This section looks for the share of Na replaced by Li that brings the volume per atom of NaCNO (R3m) to 14.97 Å³ within 0.20 Å³. Each run is a PBE calculation in VASP. You can pick from 0, 33.3, 66.7 and 100 %, and no other settings are possible for the runs.

At 66.7 %, our first calculation gives 12.60 Å³.

The value is below the target, but from a single run we cannot tell the direction. A second run at 0 % gives 14.87 Å³.

This value is close enough to the target, and we stop after two runs.